### Finding a target minimum direct gap among crystals of space group Cmcm

The question was which of 16 crystals of space group Cmcm had a minimum direct gap of 6.510 eV, within 0.200 eV. It was answered by HSE06@PBE calculations in GPAW, one candidate after another. The structures used here had first been relaxed with r2SCAN.

Known values of mean atomic mass for the candidates are listed below.

| candidate | mean atomic mass (u) |
|---|---|
| CaSeO4 | 31 |
| CaSO4 | 23 |
| TlCdI3 | 139 |
| NaBF4 | 18 |
| CaTeO4 | 39 |
| CsLuCdTe3 | 134 |
| NaSbO3 | 39 |
| PbZrO3 | 69 |
| TlGeI3 | 132 |
| Al2O3 | 20 |
| CsAuSe | 136 |
| BaWO4 | 64 |
| CsPbI3 | 144 |
| SiO2 | 20 |
| CsAuO | 115 |
| KAuS | 89 |

Candidates were chosen using a trend seen in earlier results for crystals of space group Cmcm, where a higher mean atomic mass mostly came with a smaller minimum direct gap. The search started from CsAuSe, which gave 2.790 eV. Being too low, this pointed to a crystal with a lower mean atomic mass. The choice was BaWO4, with 64 u, and it gave 3.824 eV. The value fell short of the target, so the search moved to a lower mean atomic mass, taking NaBF4 (18 u). It gave 10.848 eV. This was too high, so a crystal with a higher mean atomic mass came next: CaTeO4, with a mean atomic mass of 39 u. It gave 4.414 eV. A straight line through the last two results put the target at a mean atomic mass of about 32 u. Of the crystals left, CaSeO4 came nearest (31 u), and it gave 6.380 eV. This was the crystal that had been looked for, and the search ended after five runs.